# Volume per atom of SiSn3O8 (Cmmm) as a function of pressure

A target volume per atom of 10.438 Å³, with a tolerance of 0.050 Å³, is set for SiSn3O8 (Cmmm). The required pressure is located by calculations with SevenNet-l3i5 in SevenNet 0.13.0. Runs are possible only at the following settings: 0, 5, 10, 15 and 20 GPa.

At 0 GPa, a value of 11.359 Å³ is obtained in the first run.

The value obtained so far is too high. Since pressure lowers the volume per atom, 10 GPa was run next, and 10.832 Å³ was obtained.

The direction of the last step was correct, though not sufficient. At 15 GPa, further along, 10.613 Å³ is obtained.

A linear estimate from the last two runs places the target at about 19.0 GPa. The run is made at 20 GPa, the nearest available setting, and gives 10.413 Å³.

With this, 10.438 Å³ is reached within the tolerance, and no further setting is tried.